Which of 13 crystals of four elements has a minimum direct gap of 1.082 eV, within 0.100 eV? To find out, we calculate the minimum direct gap with r2SCANh in the unnamed code, one candidate at a time. The structures themselves come from an earlier relaxation with r2SCAN, not from the method used for the properties. We do not need to calculate the mean atomic mass, because it is already known for all candidates, and the table lists it.

\begin{tabular}{lr}
\hline
candidate & mean atomic mass (u) \\
\hline
SnPb3Te2Se2 (Pm) & 144.18 \\
KAgSb2S4 (C2) & 64.84 \\
LiTaCu2S4 (P-42m) & 55.40 \\
ZnCdSeS (Pmm2) & 72.21 \\
CdHgSeS (Pmm2) & 106.01 \\
Bi4AsIO4 (C2/m) & 110.17 \\
Ge8Te4SeS3 (R-3m) & 79.16 \\
MgCdSeS (Pmm2) & 61.94 \\
Sc3Ga2InN6 (P3m1) & 39.43 \\
Zn3Si2GeP6 (C2) & 42.57 \\
Ca2TiSiO6 (Fm-3m) & 25.21 \\
LiTaCu2Se4 (P-42m) & 78.86 \\
Ba2HfTiO6 (P4/mmm) & 59.70 \\
\hline
\end{tabular}

Our choice was guided by earlier results for crystals of four elements, which show that those with a higher mean atomic mass mostly have a smaller minimum direct gap. Our first choice is LiTaCu2Se4, with a calculated minimum direct gap of 2.739 eV. That is too high. The next candidate should have a higher mean atomic mass, so we choose SnPb3Te2Se2, with 144.18 u, and obtain 1.003 eV. With this result the crystal meets the requirement, and the search stops.